This section finds the biaxial strain in the (100) plane that gives NiPt3Si2Ge2 (Pm) a density of 10.978 g/cm³, within 0.020 g/cm³. All runs used PBE as implemented in CP2K. Only 0, +1, +2 and +3 % are available as settings for the runs.

A first calculation at +2 % yields 11.074 g/cm³. It is known that stretching a crystal usually lowers its density. The result so far was too high, so the next setting was +3 %. This gave 10.968 g/cm³.

This meets the target within the tolerance. The search required two runs. The exact value of 10.978 g/cm³ corresponds to about +2.91 %, interpolated between the runs.